This workflow searches 15 crystals that contain lead for one whose formation energy equals -2.438 eV/atom to within 0.100 eV/atom, calculating candidates one after another with r2SCAN in the unnamed plane-wave code. The following table gives the volume per atom of the candidates, taken from calculations made earlier.

```
candidate     structure  volume per atom (Å³)
MnPbO2             Cmcm                  17.8
Ti2SnPb3O9           Cm                  13.0
Ba2SnPbO6          I4/m                  14.9
Zn2Pb2Te3Se        Pmmm                  28.3
PbZrO3             P4mm                  14.6
Tl2PbO3            Cmcm                  19.5
TaAlPb2O6         Fm-3m                  12.1
Au8GePb3          P-4m2                  21.2
Ca4Mg3Ge4Pb       P-43m                  26.8
NaPb3        Cu3Au type                  29.3
Sn3PbSeS3          Imma                  25.8
PbSeS            P4/mbm                  25.6
SrPb2Cl6         I4/mmm                  32.8
LiOsPb2O6         Fm-3m                  12.3
BaSrHfPbO6        F-43m                  14.8
```

Among crystals that contain lead, earlier results show that those with a larger volume per atom mostly have a higher formation energy. This guides the choice of the next candidate.

For LiOsPb2O6, the first crystal calculated, the formation energy is -1.342 eV/atom. With the last result too high, TaAlPb2O6 is chosen next for its smaller volume per atom of 12.1 Å³. Its calculation gives -2.431 eV/atom. With this value the crystal meets the requirement, and no further candidates need to be calculated.